Finding the strain along [11-20] under uniaxial stress at which LaH2F (P6/mmm) reaches a chosen density

Using SIESTA with PBE, several runs were made to find the strain along [11-20] under uniaxial stress at which LaH2F (P6/mmm) has a density of 3.70 g/cm³, allowing a difference of 0.01 g/cm³. Only a fixed set of settings is available for the runs, namely -2, -1, 0, +1 and +2 %.

A first run is made at 0 %, and it gives 3.76 g/cm³. The current result is too high. From physics it is known that stretching a crystal usually lowers its density. Following this, the next run used +2 % and gave 3.71 g/cm³. Since this lies within the tolerance, no further runs are needed.